Which of these 8 crystals of four elements has a band gap of 2.211 eV, within 0.080 eV? The band gap is calculated for one candidate at a time with N12-SX in VASP. We have the mean nearest-neighbour distance for all candidates from earlier calculations. They are listed here.

| candidate | mean nearest-neighbour distance (Å) |
|---|---|
| Al3AgAs2Se2 (P-4m2) | 2.46 |
| KLiHgTe2 (I-4m2) | 3.05 |
| KLiCdTe2 (I-4m2) | 3.04 |
| Ca2MgPN (P4/mmm) | 2.39 |
| In3AgAs2Se2 (P-4m2) | 2.64 |
| Ca2MgSbN (P4/mmm) | 2.48 |
| KLiMgTe2 (I-4m2) | 3.00 |
| KLiZnTe2 (I-4m2) | 2.92 |

In earlier results for crystals of four elements, the band gap was mostly larger where the mean nearest-neighbour distance was larger. This helps decide which candidate to try. The first candidate is Ca2MgSbN. Its band gap comes out at 0.000 eV. That is too low, so next is a crystal with a larger mean nearest-neighbour distance. This is KLiCdTe2, at 3.04 Å, and it gives 2.252 eV. The search ends with KLiCdTe2, at 2.252 eV, after two runs.